## Matching the in-plane stress of Ta2Nb2AsP3 (Cm) to a goal through the biaxial strain in the (010) plane

The question here is at which biaxial strain in the (010) plane the in-plane stress of Ta2Nb2AsP3 (Cm) reaches −4.19 GPa, within 0.70 GPa. We answer it with PET-MAD-S 1.6 calculations in UPET 0.3.1. The available settings are limited to -2.4, -1.2, +1.2 and +2.4 %.

At +1.2 %, the first calculation yields 3.50 GPa. Our current value is too high, and more stretching needs more tensile stress. The search therefore moves to −2.4 %, which gives −7.83 GPa. A straight line through the last two runs reaches the target at about −1.2 %. The nearest setting available is −1.2 %, which gives −3.71 GPa. The result falls within the tolerance, so the search is finished after three runs.